# Solution: choosing the share of Ti replaced by Zr that gives HfTi3O8 (C222) its wanted formation energy

Using PBEsol in VASP, runs at several settings of share of Ti replaced by Zr are made until the formation energy of HfTi3O8 (C222) lies within 0.0100 eV/atom of −3.3497 eV/atom. Only the following settings are available: 0, 33.3, 66.7 and 100 %.

Run one is made at 0 % and gives −3.2707 eV/atom.

Result of the first run: too high, at an extreme setting. That leaves the settings on one side only. Next: 66.7 %, which gives −3.4439 eV/atom.

Drawing a straight line through the last two results puts the target at about 30 %, so 33.3 % is run next and gives −3.3460 eV/atom.

This is within the tolerance, so the search ends here.

Each run mentioned above appears in the following table, in the order it was made.

| share replaced (%) | formation energy (eV/atom) |
|---|---|
| 0 | −3.2707 |
| 66.7 | −3.4439 |
| 33.3 | −3.3460 |